To find the biaxial strain in the (001) plane at which the volume per atom of GeO2 (C2/c) comes to 17.1 Å³ within 0.1 Å³, we ran PET-OMat-S calculations in UPET. Calculations could be set up at -0.8, 0, +0.8 and +1.6 % and at no other settings.

Starting at 0 %, we obtained 16.6 Å³. Because stretching a crystal usually gives it more volume and the last result was too low, the next setting followed directly: +0.8 %. Its run gave 16.9 Å³. A linear estimate from the last two runs gave about +1.33 %. At +1.6 %, the nearest available setting, the result was 17.1 Å³. With that, the target was met and the search was closed.